**Setting the volume per atom of ThPt2Si2 (P4/nmm) by variation of biaxial strain in the (001) plane**

The question is at which biaxial strain in the (001) plane the volume per atom of ThPt2Si2 (P4/nmm) reaches 17.60 Å³, within 0.02 Å³. Calculations with r2SCAN in the unnamed plane-wave code are used to answer it. It should be recorded that runs were possible at -3, -2, -1 and 0 % and at no other settings.

The first run, at 0 %, gave 17.92 Å³.

The present result is too high, and because stretching a crystal usually gives it more volume, the appropriate side of the range is clear. The next run, at −1 %, returned 17.76 Å³.

According to a linear estimate based on the last two runs, the target lies at about −2.0 %. The nearest possible setting is −2 %, and it gave 17.61 Å³.

The target is thus met within the tolerance, and the search concludes.